For ScAlGaInO6 (Cm), which strain along [010] under uniaxial stress gives a minimum direct gap of 3.04 eV, to within 0.01 eV? Calculations with PBE, run in GPAW, will tell us. The crystal structures had been relaxed with PBEsol before these calculations were carried out. Calculations can only be run at the following settings: -0.8, 0, +0.8 and +1.6 %.

A first run at +1.6 % yields 2.96 eV. At the extreme setting the value is too low. With no setting further out to try, the search has to continue on the opposite side, and +0.8 % is the next candidate. Its result is 3.01 eV.

From a straight line through the two most recent points, the target lies near +0.32 %. At 0 %, the nearest available setting, the result is 3.06 eV. The search ends without a match. Settings 0 % and +0.8 % are neighbours and their results lie on either side of 3.04 eV, but both miss the tolerance. Of the two, 0 % comes closest with 3.06 eV. Joining the two results with a straight line gives an estimate of about +0.32 % for the target.